Target in-plane stress for Cu5AgSb2 (Amm2): search over the biaxial strain in the (001) plane

It is to be determined at which biaxial strain in the (001) plane an in-plane stress of −2.00 GPa ± 0.20 GPa is obtained for Cu5AgSb2 (Amm2). PBE calculations are run in VASP 6.6.1 for this. Runs can be performed at the following settings only: -2, -1, +1 and +2 %.

A starting run at −1 % yields −0.98 GPa. Because more stretching needs more tensile stress, a value that is too high indicates on which side the next setting should lie. The setting −2 % was taken and yielded −2.07 GPa. The target of −2.00 GPa is reached within the tolerance. No further settings were tried. An exact −2.00 GPa would be expected at about −1.94 %, as interpolated between the runs.